The electron affinity of GaAlN2 (Pmn2_1) depends on the thickness of a film with (100) faces. Runs with PBE+D3(BJ) in CP2K 2026.2 are used to find where it comes to 3.527 eV, within 0.020 eV. The geometries are those obtained by relaxing each crystal with PBEsol. Runs can only be done at 4.7, 6.3, 7.9 and 9.4 Å. Nothing in between is available.

At 7.9 Å, the first calculation yields 3.487 eV.
With the value too low and no trend from one run, the next calculation at 4.7 Å gives 3.802 eV.
The target lies between the results at 4.7 Å and 7.9 Å, so the next run is at 6.3 Å, between them. It gives 3.533 eV.
That is close enough to the target of 3.527 eV, so the search stops here after three runs.